The density of states near the Fermi level of crystals that contain arsenic and the search for a prescribed value

It is asked which of 15 crystals that contain arsenic has a density of states near the Fermi level of 0.456 states/eV per atom, within 0.020 states/eV per atom. The density of states near the Fermi level is calculated with r2SCAN in VASP 6.6.1 for one candidate at a time.

The mean nearest-neighbour distance of each candidate is known from earlier calculations and is listed in the table below.

| candidate | structure | mean nearest-neighbour distance (Å) |
|---|---|---|
| LuPb2AsS6 | P4/mmm | 2.598 |
| Ga3Sb2As | P3m1 | 2.553 |
| VInAsN | P3m1 | 2.202 |
| CoPdSbAs | Pmm2 | 2.494 |
| TaVSi2As2 | P4mm | 2.561 |
| TaAsP | C2/m | 2.541 |
| ZrHf2AsC | R3m | 2.459 |
| Al3InAsN3 | Pm | 1.979 |
| In4As2PN | R3m | 2.442 |
| InB4As5 | R3m | 2.124 |
| SnAs | rock salt | 2.872 |
| MoSiAs | P4/nmm | 2.562 |
| In4AsN3 | Pmm2 | 2.236 |
| AlGa2As2N | Cm | 2.112 |
| CuGeAsSe | R3m | 2.366 |

The choice is guided by a trend seen in earlier results for crystals that contain arsenic: among them, a larger mean nearest-neighbour distance mostly goes with a higher density of states near the Fermi level. The first candidate is Al3InAsN3, for which a density of states near the Fermi level of 0.050 states/eV per atom is obtained. To raise the result, a crystal with a larger mean nearest-neighbour distance is required, and CuGeAsSe, with 2.366 Å, is selected. It gives 0.133 states/eV per atom. The value is too low. The next candidate is therefore LuPb2AsS6, whose mean nearest-neighbour distance is larger, at 2.598 Å, and for which 0.697 states/eV per atom is obtained. A linear estimate from the last two results puts the target at a mean nearest-neighbour distance of about 2.499 Å. The closest remaining candidate is CoPdSbAs (2.494 Å), for which 0.547 states/eV per atom is obtained. From a straight line through the two most recent results, a mean nearest-neighbour distance of about 2.431 Å is expected to meet the target. The next candidate is In4As2PN, whose mean nearest-neighbour distance of 2.442 Å comes closest, and the result is 0.073 states/eV per atom. A crystal with a larger mean nearest-neighbour distance is needed because the last value is too low. The choice falls on ZrHf2AsC (mean nearest-neighbour distance 2.459 Å), which gives 0.470 states/eV per atom. Since this value lies within the tolerance, the crystal is identified as the one that was sought, six runs having been made in all.